### Search over pressure for a chosen volume per atom of BaSe (rock salt)

The task is to find the pressure at which the volume per atom of BaSe (rock salt) reaches 33.24 Å³, within 0.20 Å³. Calculations with LDA in Quantum ESPRESSO 7.5 answer this. Calculations are available only at 0, 1.5, 3 and 6 GPa.

Run 1 is at 0 GPa and gives 34.21 Å³.
A result that is too high calls for a change of setting. The change is chosen because pressure lowers the volume per atom. 1.5 GPa is taken next. It yields 33.16 Å³.
This is within the tolerance. The search ends here.
The runs interpolate to about 1.39 GPa for a value of exactly 33.24 Å³.